The longitudinal speed of sound of 8 crystals of space group R-3m is calculated one candidate after another with PET-OMAD-S in UPET 0.3.1, until one is within 0.20 km/s of 4.91 km/s. For all candidates the mean atomic mass is known in advance. The values are:

```
candidate   mean atomic mass (u)
TiNb2B6                       33
Mg3ZnSi2O8                    23
SrNiF6                        33
Si2Ge3SnN8                    36
Zr2AlRh4Bi                   104
ZrTi6N7                       34
SnN3                          40
Sr2BIN2                       57
```

For crystals of space group R-3m, earlier results indicate that the longitudinal speed of sound is mostly lower when the mean atomic mass is higher. This rule guided the next choice.

The first candidate is Sr2BIN2, with a longitudinal speed of sound of 3.77 km/s. Since the value is too low, the next candidate should have a lower mean atomic mass. Si2Ge3SnN8 (36 u) is chosen and gives 8.85 km/s. The result is too high, so a crystal with a higher mean atomic mass is chosen next: SnN3, with 40 u. It gives 4.93 km/s. This is the crystal being searched for, and the search ends after three runs.